### Search among crystals that contain scandium for a given Debye temperature

The 10 candidates are crystals that contain scandium, and the aim is a Debye temperature of 380 K within 20 K. Calculations use SevenNet-0 in SevenNet, one candidate per run. Values of mean nearest-neighbour distance from earlier calculations are given for each candidate in the table below.

```
candidate   structure  mean nearest-neighbour distance (Å)
ScInN2          P-4m2                                2.132
La2ScFeO6       P-6m2                                2.105
ScAl2N3         I-4m2                                1.952
ScCuW2O8           P2                                1.928
Sc2In4O9           Cm                                2.148
ScAl3O6           R-3                                1.902
ScInCu2O4       P-3m1                                1.928
Sc9In2SnB3      P-3m1                                2.531
LaSc2BiO6       P-3m1                                2.151
ScPt        CsCl type                                2.865
```

Previous results for crystals that contain scandium indicate that a larger mean nearest-neighbour distance mostly comes with a lower Debye temperature. Candidates were chosen with this in mind.

The first candidate is ScInN2, with a Debye temperature of 409 K.

Too high. Next comes Sc2In4O9, whose mean nearest-neighbour distance is larger (2.148 Å). Result: 375 K.

With this, a crystal matching the target of 380 K is identified. The search ends here.